Tuning the volume per atom of SnO2 (rutile) by uniaxial strain along x

Target: a volume per atom of 12.26 Å³ ± 0.03 Å³ for SnO2 (rutile). Parameter varied: uniaxial strain along x. Method: PBE, the unnamed code. The available settings are limited to -3, -1.8, -1.2, -0.6 and 0 %, and each run uses one of these.

At 0 % the first result is 12.58 Å³.

The current result is too high. It is known that stretching a crystal usually gives it more volume, so the search moves to -1.2 %, where the value is 12.43 Å³.

Estimate (straight line through the last two runs): about -2.56 %. Next run at -3 %, nearest available. Result: 12.20 Å³.

Since the target falls between the values at -3 % and -1.2 %, -1.8 % is chosen next and yields 12.35 Å³.

No setting meets the tolerance. The target of 12.26 Å³ lies between the results for the neighbouring settings -3 % and -1.8 %, but neither result is close enough. The nearer is -3 %, with 12.20 Å³. A straight line between the two results reaches the target at about -2.52 %.

The runs described above are listed below in the order in which they were carried out.

| strain (%) | volume per atom (Å³) |
|---|---|
| 0 | 12.58 |
| -1.2 | 12.43 |
| -3 | 12.20 |
| -1.8 | 12.35 |